Tuning the strain normal to the plane of PtO2 (Pnnm) by varying the biaxial strain in the (001) plane

To find the biaxial strain in the (001) plane at which PtO2 (Pnnm) has a strain normal to the plane of −0.890 % (within 0.200 %), I ran PBE calculations in VASP. We can run the calculations at -2.4, -1.2, +1.2 and +2.4 % and at no other setting.

The first run, at −2.4 %, gives 1.628 %. So far the value is too high. The next setting follows from the fact that a crystal that is stretched in a plane usually gets thinner across it, which points to −1.2 %. Its result is 0.816 %.

From the last two runs, a linear estimate lands at about +1.3 %. At +1.2 %, the closest setting available, the result is −0.789 %. This is close enough to −0.890 %, and the search ends after three runs.